A crystal with the chosen mean nearest-neighbour distance among crystals that contain aluminium

Of 14 crystals that contain aluminium, I want the one whose mean nearest-neighbour distance is 2.000 Å, within 0.030 Å. Calculations with CHGNet 0.3.0 in the chgnet package are done for one candidate at a time.

The mean atomic mass of each candidate is already known and is listed below.

```
candidate	structure	mean atomic mass (u)
LaScAl2O6	P4/mmm	33
AlRuBi2O6	P4/mmm	64
Gd3AlC	Pm-3m	102
Al3In2N5	R-3m	38
Mn2AlO4	I4_1/amd	29
Al2O3	R-3c	20
Al3NiPt	P3m1	67
VAlO4	I-4m2	24
LaAlO3	R-3c	43
GaAlAs2	P-4m2	62
Al3Ga4InSb8	R3m	91
Ti2Al12WMo	I4/mmm	44
AlGaSbP	P3m1	62
TiAlBi2O6	P4/mmm	59
```

Earlier results for crystals that contain aluminium show that those with a higher mean atomic mass mostly have a larger mean nearest-neighbour distance. This guides the choice of the next candidate.

1. Al2O3 is calculated first and gives 1.876 Å.
2. Below target. The next choice is Mn2AlO4, with a higher mean atomic mass of 29 u, giving 1.891 Å.
3. The last two results, on a straight line, call for a mean atomic mass near 94 u. Al3Ga4InSb8 comes closest with 91 u and gives 2.699 Å.
4. A linear estimate from the last two results gives a mean atomic mass of about 37 u. The closest remaining candidate is Al3In2N5 (38 u). Its result is 2.150 Å.
5. Too high, so I pick LaScAl2O6, whose mean atomic mass is lower at 33 u. Its result is 1.999 Å.

LaScAl2O6 gives 1.999 Å and so meets the target of 2.000 Å. The search used five runs.